Aim: find the pressure at which In3BP4 (P-43m) has a change in volume per atom of -0.58 %, within 0.08 %. The runs use PBEsol in SIESTA 5.4.2. The set-up allows 0.5, 1, 1.5 and 2 GPa only, so any answer has to come from one of these.

The first run, at 1 GPa, gives -1.19 %. Too low so far. A second run at 2 GPa is needed to see which way to move. Result: -2.29 %.

The last two runs, joined by a straight line, point to roughly 0.45 GPa. Running at 0.5 GPa, the nearest available, gives -0.61 %. That is near enough to -0.58 %. Search finished after three runs.